This search covers 8 crystals that contain calcium. The target is a cohesive energy of 3.977 eV/atom, within 0.060 eV/atom. We run RPA@HF in VASP 6.6.1 for one candidate at a time. We did not relax the structures with the same method. The relaxation was done before, with r2SCAN.

The table below lists the known mean atomic mass of each candidate.

```
candidate  structure  mean atomic mass (u)
Cs2Ca2AsP       P4mm                    75
Ca2SiGeN4        I-4                    30
CaF2        fluorite                    26
CaMgC4          Cmmm                    19
SrCa2O3         Immm                    36
CaTe       NiAs type                    84
CaZnO2         P-4m2                    34
CaC2        P4_2/mnm                    21
```

Among crystals that contain calcium, the cohesive energy is mostly lower where the mean atomic mass is higher. This is known from earlier results. We choose candidates with it in mind. For CaC2, the first candidate, the cohesive energy is 5.454 eV/atom. The value is above the target. So the next crystal should have a higher mean atomic mass. Cs2Ca2AsP has 75 u, and it gives 2.668 eV/atom. This is too low. So we pick a crystal with a lower mean atomic mass: SrCa2O3, with 36 u. It gives 4.855 eV/atom. We made three runs toward the target of 3.977 eV/atom. None of them found the wanted crystal. By the search rule and these results, its mean atomic mass should be between 36 u and 75 u. There is no untried candidate in this range. The closest was SrCa2O3, with 4.855 eV/atom.